Looking for a target volume per atom among crystals of space group P-3m1 that contain sulfur

We are looking for a crystal among 9 crystals of space group P-3m1 that contain sulfur with a volume per atom of 16.08 Å³, give or take 0.40 Å³. Each candidate is calculated in turn with r2SCAN in VASP 6.6.1.

The table below gives the mean atomic mass of each candidate, which is known beforehand.

| candidate | mean atomic mass (u) |
|---|---|
| Be2PbS3 | 54 |
| Al3Te2S | 61 |
| Ga3Te2S | 83 |
| In3Te2S | 105 |
| Zn2Cd4Se3S3 | 76 |
| SbAs2Te2S | 93 |
| Zr4SeC2S | 62 |
| In2S3 | 65 |
| Hg3Te2S | 148 |

In earlier results for crystals of space group P-3m1 that contain sulfur, the crystals with a larger volume per atom were mostly the ones with a higher mean atomic mass, so we use the mean atomic mass to guide the search.

1. First up is Hg3Te2S, with a volume per atom of 25.88 Å³.
2. Too high, so the next candidate should have a lower mean atomic mass. We take Zn2Cd4Se3S3 (76 u) and get 20.26 Å³.
3. The result is above the target, so we move to a lower mean atomic mass and try Be2PbS3, at 54 u. It gives 16.43 Å³.

This is close enough to the target of 16.08 Å³, so the search ends with this crystal after three runs.